Search among 16 films that contain gallium for an ionisation energy of 6.128 eV, within 0.060 eV. Each candidate is calculated separately with PBEsol, using VASP.

Earlier calculations give the mean nearest-neighbour distance for each candidate, as listed below.

```
candidate	crystal structure	film	mean nearest-neighbour distance (Å)
AlGaPN(11-20)	P3m1	5.2 Å	1.984
InGaZnO4(11-20)	R3m	5.0 Å	1.936
LiGaO2(11-20)	R-3m	8.7 Å	1.948
Ga3As2N(11-20)	P3m1	5.6 Å	2.177
AlGa2N3(010)	Imm2	14.2 Å	1.891
Ga4SbAsN2(11-20)	–	7 Å, Sb at the surface	2.053
GaAgO2(11-20)	P3m1	4.7 Å	1.917
Ga5As3P2(110)	–	10 Å, P at the surface	2.399
Ga6As5P(010)	Cm	11.9 Å	2.402
AlGaAsP(11-20)	–	8 Å, As at the surface	2.354
Ga5SbAs4(11-20)	R3m	6.1 Å	2.466
AlGa5N6(10-10)	P31m	14.3 Å	1.897
LaGaO3(001)	Pnma	11.0 Å	2.035
Ga5In3Sb2N10(11-20)	–	8 Å, Sb at the surface	1.955
GaIn2P3(11-20)	P3m1	8.1 Å	2.427
GaAlSb2(11-20)	R3m	8.7 Å	2.648
```

In earlier results for films that contain gallium, the mean nearest-neighbour distance and the ionisation energy mostly move in opposite directions: a larger mean nearest-neighbour distance, a lower ionisation energy. This trend guides the search among the candidates.

1. GaIn2P3(11-20) is calculated first and gives 5.282 eV.
2. Too low, so a smaller mean nearest-neighbour distance is chosen: LaGaO3(001), at 2.035 Å. Result: 6.140 eV.

This is the crystal that was looked for. The search took two runs.